# Setting the maximum zone-centre phonon frequency without LO shift of CaSe (rock salt) by way of the biaxial strain in the (001) plane

The question is at what biaxial strain in the (001) plane the maximum zone-centre phonon frequency without LO shift of CaSe (rock salt) equals 193.50 cm⁻¹, give or take 2.00 cm⁻¹. Each run is a PBEsol calculation in Quantum ESPRESSO 7.5. Only a fixed set of settings can be run here: -3, -2, -1 and 0 %.

We start at 0 % and get 181.83 cm⁻¹. We started at the end of the range, and the result came out too low. That leaves settings on one side only. Next is −1 %, which gives 194.77 cm⁻¹. Close enough to the target of 193.50 cm⁻¹. The search ends after two runs. An interpolation between the runs suggests that 193.50 cm⁻¹ is hit exactly at about −0.90 %.